## Locating a desired linear thermal expansion coefficient at 300 K among crystals of space group R-3m

Which of 12 crystals of space group R-3m has a linear thermal expansion coefficient at 300 K of 17.1 ×10⁻⁶/K, within 0.3 ×10⁻⁶/K? Candidates were calculated one after another with LDA in VASP 6.6.1.

Earlier calculations provide the Debye temperature for every candidate, as given below.

| candidate | elastic Debye temperature (K) |
|---|---|
| CdGeN2 | 497 |
| NaInO2 | 477 |
| Ca2AsI | 260 |
| Sr2NCl | 340 |
| NaYSe2 | 285 |
| ZnGeN2 | 611 |
| NaRhO2 | 527 |
| NaCoO2 | 699 |
| NaYS2 | 378 |
| Ba2NCl | 229 |
| Ca2PI | 293 |
| CuScO2 | 458 |

The choice of the next candidate was based on earlier results for crystals of space group R-3m, in which a higher Debye temperature mostly accompanies a smaller linear thermal expansion coefficient at 300 K.

Starting with CdGeN2, we obtain a linear thermal expansion coefficient at 300 K of 10.2 ×10⁻⁶/K. With the value below the target, we turned to NaYSe2, whose Debye temperature is lower at 285 K, giving 17.3 ×10⁻⁶/K. The search among crystals stopped here, with the sought crystal identified after two runs.